The aim is to find the pressure at which SrZrAl2O6 (R32) attains a lattice parameter c of 12.515 Å (tolerance 0.020 Å). Calculations with rigid-ion Morse in LAMMPS are used to answer this. Only the settings 0, 4, 8, 12 and 16 GPa are accessible to the calculations.

The search begins at 0 GPa, which gives 12.890 Å. At this stage the result is too high. It is known that pressure usually shortens the lattice parameters. The search therefore moves to 4 GPa, where the value is 12.777 Å. The straight line through the previous two results meets the target at about 13.3 GPa. Taking the nearest available setting, 12 GPa, the value obtained is 12.585 Å. From the last two runs, a linear estimate puts the target at approximately 14.9 GPa. The nearest setting that can be used is 16 GPa, which gives 12.501 Å. With this result inside the tolerance, the search stops.